### Biaxial strain in the (010) plane and the density of Y2O3 (P2_1/m)

Search log for Y2O3 (P2_1/m): which biaxial strain in the (010) plane gives a density of 5.58 g/cm³, with a tolerance of 0.01 g/cm³? Each point is a PBEsol calculation in Quantum ESPRESSO 7.5. Available settings for the runs: -0.75, 0, +0.75 and +1.5 %, and no others.

Starting point +1.5 % yields 5.46 g/cm³. With the value too low and the fact that stretching a crystal usually lowers its density, +0.75 % is the next setting to run. It yields 5.52 g/cm³.

The target should fall at about 0.00 %, going by a straight line through the last two runs. 0 % is the nearest available choice and gives 5.58 g/cm³. That is within tolerance, so the search stops here.